# Search among crystals that contain molybdenum for a wanted volume per atom

The question was which of 9 crystals that contain molybdenum would give a volume per atom of 9.51 Å³, with a tolerance of 0.40 Å³. Candidates were calculated one after the other with rSCAN in VASP. Before the search, the mean atomic mass of every candidate was already known. The values are listed here.

\begin{tabular}{lr}
\hline
candidate & mean atomic mass (u) \\
\hline
TiMoN2 (Pmm2) & 42.96 \\
W2Mo3 (R-3m) & 131.11 \\
ReWMoS9 (P3m1) & 62.88 \\
WMoSb2 (P-6m2) & 130.83 \\
MoSiGe (P3\_212) & 65.55 \\
WMoAs2P2 (Cm) & 81.93 \\
TiTaMo6 (P4/mmm) & 100.56 \\
NbMoCN (C2) & 53.72 \\
ReWMoO9 (P3m1) & 50.83 \\
\hline
\end{tabular}

Earlier results for crystals that contain molybdenum showed that those with a higher mean atomic mass mostly had a larger volume per atom, and this guided the choice of candidates.

The first candidate was TiTaMo6, whose volume per atom came out at 15.85 Å³. Since the value was too high, the next candidate had a lower mean atomic mass. This was ReWMoS9, with a mean atomic mass of 62.88 u, and it gave 26.82 Å³. Against expectation from the rule of thumb, the value for ReWMoS9 moved away from the target, so other factors besides mean atomic mass played a part. The search was continued. With the result too high, we chose TiMoN2, whose mean atomic mass of 42.96 u was lower. Its calculation gave 9.77 Å³. That result matched 9.51 Å³ within the tolerance, so the search stopped after three runs.